We search for the share of In replaced by Al that brings the mean nearest-neighbour distance of InSe (R3m) to 2.49 Å, with a tolerance of 0.01 Å. Each run uses rev-vdW-DF2 in Quantum ESPRESSO. The choice of settings is limited to 0, 25, 50, 75 and 100 %.

Starting at 0 % gives 2.67 Å.

The first result, taken at an end of the range, was too high. This leaves only one direction open. Running with 25 % gives 2.57 Å.

Fitting a straight line to the last two results puts the target near 45 %. The run at 50 %, the nearest setting, gives 2.49 Å.

The result lies within the tolerance, and the target of 2.49 Å is met after three runs.

For reference, the runs described so far appear below in the order they were made.

```
share replaced (%)  mean nearest-neighbour distance (Å)
0                                                  2.67
25                                                 2.57
50                                                 2.49
```